# Searching among crystals that contain cadmium for a target minimum direct gap

Among 9 crystals that contain cadmium, a crystal is sought with a minimum direct gap of 0.96 eV, within a tolerance of 0.08 eV. The minimum direct gap of each candidate is calculated in turn with SCAN, using VASP 6.6.1. Prior to these calculations, all structures were relaxed with PBE. Known values of the mean atomic mass for all candidates are collected in the table below.

| candidate | structure | mean atomic mass (u) |
|---|---|---|
| Mg2Cd3Te4S | Cm | 92.8 |
| CdTe | P3_121 | 120.0 |
| MgZn2CdTe4 | Pm | 97.2 |
| BeCd2HgTe4 | Pm | 118.1 |
| Cd5Te4S | R3m | 110.5 |
| Zn5CdSeS5 | P3m1 | 56.5 |
| Zn2Cd3HgSe6 | P3m1 | 95.2 |
| CdTiO3 | R3c | 41.7 |
| MgCdO2 | P4/mmm | 42.2 |

For crystals that contain cadmium, earlier results suggest that a higher mean atomic mass usually accompanies a smaller minimum direct gap, and the candidates are chosen with this in mind.

For CdTiO3, the first candidate, the calculation yields 3.00 eV.

Being too high, this value points to a crystal with a higher mean atomic mass. Cd5Te4S, with 110.5 u, is calculated next and gives 0.51 eV.

Drawing a straight line through the two most recent results, the target corresponds to a mean atomic mass of approximately 98.1 u. The closest remaining candidate is MgZn2CdTe4, at 97.2 u, which gives 1.49 eV.

On the basis of the results obtained so far and the criterion that guided the search, the desired crystal would be expected to have a mean atomic mass between 97.2 u and 110.5 u. None of the remaining candidates falls within this interval, and the search therefore ends without a match. The closest result was that of Cd5Te4S, at 0.51 eV.